The task is to find the biaxial strain in the (001) plane at which ZnS (zinc blende) has a band gap of 1.853 eV, within 0.009 eV. The calculations are carried out with PBE in GPAW. The runs are restricted to -2, -1, 0, +1 and +2 %, and no other settings can be used.

At 0 %, the first calculation gives 2.019 eV. This is too high. With only one run it is not clear which way to go, so a second run is made at -2 %. It gives 2.034 eV. Moving this way made things worse, so the next run is at +2 %, on the opposite side. It gives 1.855 eV. This is within the tolerance, so the search stops here.